**Search over biaxial strain in the (001) plane for a chosen mean nearest-neighbour distance of WMo3C4 (Pmm2)**

Calculations with PBE in VASP 6.6.1 were used to find at which biaxial strain in the (001) plane the mean nearest-neighbour distance of WMo3C4 (Pmm2) came to 2.2100 Å, within 0.0008 Å. Only the settings 0, +0.8, +1.6 and +2.4 % were open to calculation.

The run at 0 % came first and gave 2.1982 Å. +0.8 % was tried next and gave 2.2055 Å. It had been chosen because the value was too low and because stretching a crystal usually moves its atoms apart.

From the last two runs, a linear estimate placed the target at roughly +1.29 %. The nearest setting available was +1.6 %, which gave 2.2103 Å. The target of 2.2100 Å was thereby met within the tolerance, and the search ended after three runs.